We want to find the pressure at which BaSrZr2O6 (P4/mmm) has a density of 6.22 g/cm³, allowing a tolerance of 0.03 g/cm³. The calculations use LDA in VASP. The available settings for this search are 0, 3, 6 and 12 GPa, so the answer has to be taken from these alone.

We begin at 0 GPa, which yields 5.93 g/cm³. With the value too low, the choice of the next setting follows from the fact that pressure raises the density. Accordingly, 6 GPa is tried next, and it yields 6.12 g/cm³.

Based on a linear estimate through the last two runs, the target should lie at about 9.2 GPa. At 12 GPa, the nearest available setting, the result is 6.29 g/cm³. Since the settings 6 GPa and 12 GPa are neighbours and their results bracket the target of 6.22 g/cm³ without either falling within the tolerance, no available setting satisfies the requirement. The closest is 12 GPa, which gives 6.29 g/cm³. A straight-line estimate puts the target at about 9.5 GPa.